**Pressure as a means of setting the density of Si7Ge3 (Imm2)**

This page records a search for the pressure that brings the density of Si7Ge3 (Imm2) to 3.376 g/cm³ (tolerance 0.010 g/cm³), using PET-MAD-S 1.6 as implemented in UPET. The available settings are limited to 0, 2, 4 and 6 GPa.

The search begins at 0 GPa, where the result is 3.295 g/cm³.

So far the value is too low. It is known that pressure raises the density. The search therefore continues with 2 GPa, and the result is 3.372 g/cm³. As this lies within the tolerance around the target value, 3.376 g/cm³, the search stops here after two runs.